**Which of the crystals that contain germanium has the wanted minimum direct gap**

To find which of 12 crystals that contain germanium had a minimum direct gap of 5.246 eV (tolerance 0.200 eV), I calculated the minimum direct gap candidate by candidate using GPAW with PBE0@PBE. The structures were not relaxed in these runs, as that had already been done with PBEsol. For every candidate the mean atomic mass was already available, as listed below.

```
candidate  structure  mean atomic mass (u)
Li8GeO6          R-3                 14.94
GeCO4             Cc                 24.77
Ca4SiGe       P4/mmm                 43.50
ZrGePb2O6       Amm2                 67.42
Mg2GeH2O5       Imm2                 20.33
Ge3Sn3N8        R-3m                 49.01
Si4GeC5         P3m1                 24.50
GeS2           I-42d                 45.58
SiGeSn2O8       Cmmm                 38.84
Ge3SnO8           C2                 38.72
SiGe3O8           C2                 31.16
MgGeP2        Pna2_1                 39.72
```

For crystals that contain germanium, a higher mean atomic mass had mostly gone with a smaller minimum direct gap in earlier results. I chose candidates with that in mind. I started with SiGeSn2O8, which gave 4.017 eV. Since the value was too low, I went for SiGe3O8, with a lower mean atomic mass of 31.16 u. It came out at 6.460 eV. The last two points, on a straight line, pointed to a mean atomic mass of about 34.98 u. Among the remaining crystals, Ge3SnO8 with 38.72 u was closest. It gave 5.353 eV. Since that was close enough to 5.246 eV, this crystal was the one sought.